A crystal with a set transverse speed of sound, sought among crystals of space group Fm-3m that contain oxygen

Among 12 crystals of space group Fm-3m that contain oxygen, one with a transverse speed of sound of 4.3 km/s, within 0.1 km/s, is to be found. Candidates are calculated one at a time with rigid-ion Morse in LAMMPS.

For guidance, the already known mean atomic mass of every candidate is tabulated below.

```
candidate,mean atomic mass (u)
BaCaTi2O6,36.91
Sr6ZrO8,49.66
Ba2ZrSnO6,58.06
Ca2TiSnO6,34.27
BaCaSn2O6,51.08
Sr6GeO8,48.42
Ca6GeO8,29.41
Ba2ZrTiO6,50.97
Ca2SiGeO6,27.69
SrCaTi2O6,31.94
Ba2TiSnO6,53.72
BaSrTi2O6,41.67
```

Earlier results for crystals of space group Fm-3m that contain oxygen show that those with a higher mean atomic mass mostly have a lower transverse speed of sound. This was used to guide the choice.

A first calculation, for Ba2ZrSnO6, gives 3.8 km/s.

Below target, so the next candidate has a lower mean atomic mass: Sr6ZrO8 at 49.66 u, giving 2.9 km/s.

The rule of thumb fails for Sr6ZrO8: its result lies further from the target. The mean atomic mass therefore does not decide alone. More candidates follow. Since the last value falls short of the target, a candidate with a lower mean atomic mass is chosen. Ca2SiGeO6 (27.69 u) gives 5.0 km/s.

Linear estimate: a mean atomic mass of about 35.01 u. Nearest remaining candidate: Ca2TiSnO6, at 34.27 u. Result: 4.5 km/s.

A straight line through the last two points meets the target at a mean atomic mass of about 36.90 u. BaCaTi2O6 is taken as nearest, at 36.91 u, and gives 4.3 km/s.

With 4.3 km/s, BaCaTi2O6 meets the target. This took five runs.